For Si2Ge (C2/c), we looked for the thickness of a hydrogen-capped film with (001) faces at which the minimum direct gap was 0.759 eV, give or take 0.030 eV. We ran PBE in VASP 6.6.1 at one setting after another. We restricted ourselves to 6.5, 9.7, 12.9 and 16.2 Å, because no calculations could be carried out at any other setting.

The first run, at 6.5 Å, gave 1.214 eV. We had started at one end of the range, and the result there was already too high. Because no setting lay further out on that side, the search could only continue in the other direction. The next run used 9.7 Å and returned 0.909 eV. Still short of the target, we kept going in the same direction to 12.9 Å. The result was 0.759 eV. The value lay within the tolerance, and the search was complete after three runs.